Among 13 crystals of four elements, the task is to identify a crystal whose minimum direct gap equals 2.060 eV within 0.200 eV. Each candidate in turn is calculated with PBEsol in VASP.

The following table collects the formation energy of every candidate, taken from earlier calculations.

```
candidate    structure  formation energy (eV/atom)
Mg2Zn3CdS6        P3m1                       -0.96
TaVCdO6             Cm                       -2.33
Sr2LaTaO6          R-3                       -3.19
In2Sb2Te3S3         Cm                       -0.24
Al4SbAsP2        P-42m                       -0.37
Rb2MgZnF6       P4/mmm                       -2.92
Sr3ScNbO7         I4mm                       -3.13
HfSi2GeO8           C2                       -2.67
Li2MgNb2O7      I4/mmm                       -2.51
Sr2SiCN4          C2/m                       -0.70
Na2Be2SbAs       P-6m2                       -0.23
Al3InAs2P2          Pm                       -0.42
CaMg2CdTe4          Cm                       -0.82
```

Among crystals of four elements, earlier results show that those with a higher formation energy mostly have a smaller minimum direct gap. This trend guided the choice of candidates.

Starting with Sr2SiCN4, the calculated minimum direct gap is 1.649 eV. The value falls short of the target, and the search therefore moves to a lower formation energy. For Mg2Zn3CdS6, with a formation energy of -0.96 eV/atom, the result is 1.742 eV. As this is below the target, the next candidate is TaVCdO6, whose formation energy of -2.33 eV/atom is lower. Its calculation yields 2.131 eV. The search is complete with TaVCdO6, which reaches 2.131 eV and so meets the target of 2.060 eV after three runs.